Here the aim is to adjust the pressure until the Fermi velocity of InTe (rock salt) comes within 0.03 ×10⁵ m/s of 9.59 ×10⁵ m/s. Each run is a calculation with r2SCAN in VASP. It should be kept in mind that runs are possible at 0, 0.5, 1 and 2 GPa and at no other settings.

A first calculation is made at 0 GPa. The result is 9.47 ×10⁵ m/s. With the first run at an end of the range and its result too low, the remaining candidates lie on one side. 1 GPa is run next and gives 9.74 ×10⁵ m/s. Assuming a straight line through the two most recent points, we expect the target at about 0.44 GPa. The run at 0.5 GPa, the nearest available setting, gives 9.61 ×10⁵ m/s. Since this value is close enough to the target of 9.59 ×10⁵ m/s, the search is complete. It took three runs.